### Density of states near the Fermi level of crystals that contain ruthenium: search for a target value

Which of 9 crystals that contain ruthenium has a density of states near the Fermi level of 0.248 states/eV per atom, within 0.050 states/eV per atom? Candidates were calculated one at a time with LDA in ABINIT. The crystal structures had been relaxed with PBE beforehand.

Known values of the mean atomic mass for the candidates were as follows:

```
candidate,structure,mean atomic mass (u)
TiRuBi2O6,Pmm2,66.29
TiRu2W,Pmma,108.46
TaRu,CsCl type,141.01
TiRu,CsCl type,74.47
AlRu,CsCl type,64.03
TiTaRu2,Pmma,107.74
Sr2HfRuO6,C2/m,55.08
RuWMo2,Heusler,119.20
IrRu,CsCl type,146.64
```

Earlier results for crystals that contain ruthenium showed that those with a higher mean atomic mass mostly had a higher density of states near the Fermi level. This guided the choice of candidates. The search began with TiRuBi2O6, which gave 0.353 states/eV per atom. This was too high, so a crystal with a lower mean atomic mass came next: AlRu, whose mean atomic mass was 64.03 u. It gave 0.803 states/eV per atom. Against the rule of thumb, AlRu took the result further from the target. The mean atomic mass was clearly not the only factor, and the search continued. Being too high, the result pointed to a lower mean atomic mass. Sr2HfRuO6 (55.08 u) was calculated next and gave 0.297 states/eV per atom. The crystal sought had been found, after three runs.